Finding which of the 13 crystals that contain sulfur has a density of 2.37 g/cm³, within 0.20 g/cm³, meant calculating the candidates one after the other, which I did with SevenNet-0 in SevenNet. I started from the known mean atomic mass of each candidate, listed in the table below.

| candidate | structure | mean atomic mass (u) |
|---|---|---|
| NaSbS2 | P4/mmm | 52.22 |
| VIn2CS | P-6m2 | 64.93 |
| Zn4Se3S | Pm | 66.31 |
| Si2P2S | Cmc2_1 | 30.04 |
| Pb2SeS | R-3m | 131.36 |
| LiHS | Pcca | 13.34 |
| CsTaS3 | P6_3mc | 82.01 |
| Zn5CdS6 | P31m | 52.64 |
| Be3CdTe2S2 | Cmm2 | 57.35 |
| Sn2Pb4TeSeS4 | Amm2 | 116.75 |
| Cd4Te2SeS | Pm | 101.98 |
| ZnCdSeS | P3m1 | 72.21 |
| Al4InCuS8 | R3m | 38.77 |

Earlier results for crystals that contain sulfur show that those with a higher mean atomic mass mostly have a higher density, and I used this to guide the choice.

I started with Pb2SeS, whose density came out at 7.63 g/cm³. Since the result was above the target, I moved to Si2P2S, with a lower mean atomic mass of 30.04 u, and got 2.48 g/cm³. That matches 2.37 g/cm³, so this crystal is the one the search was after.